The search seeks, among 12 crystals of three elements, one with a transverse speed of sound of 1.938 km/s to within 0.090 km/s, calculating each candidate in turn with r2SCAN in the unnamed code.

The mean nearest-neighbour distance of each candidate, known from earlier calculations, is listed below.

| candidate | structure | mean nearest-neighbour distance (Å) |
|---|---|---|
| ScIn3C3 | P6_3/mmc | 2.28 |
| Li2NbF6 | P-31m | 1.99 |
| Ga3AsN2 | I-4m2 | 2.07 |
| Ge3Sn3N8 | Imm2 | 1.99 |
| SrTiO3 | R3m | 2.07 |
| KLuTe2 | R-3m | 3.16 |
| LuIn3C3 | P6_3/mmc | 2.30 |
| MgCdS2 | P-4m2 | 2.48 |
| Si4SnC5 | P3m1 | 1.90 |
| MgCd3S4 | P-43m | 2.49 |
| Li2HfF6 | P-31m | 2.01 |
| ScWO4 | Cmmm | 1.97 |

For crystals of three elements, earlier results indicate that the transverse speed of sound mostly falls as the mean nearest-neighbour distance rises: a larger mean nearest-neighbour distance usually means a lower transverse speed of sound. This informs the selection.

SrTiO3 is taken first and gives 3.847 km/s.

To lower the result, MgCd3S4, with a larger mean nearest-neighbour distance of 2.49 Å, is calculated next: 2.086 km/s.

The value is too high. KLuTe2 is calculated next, because its mean nearest-neighbour distance of 3.16 Å is larger. The result is 1.907 km/s.

The search ends here, as this crystal fulfils the requirement.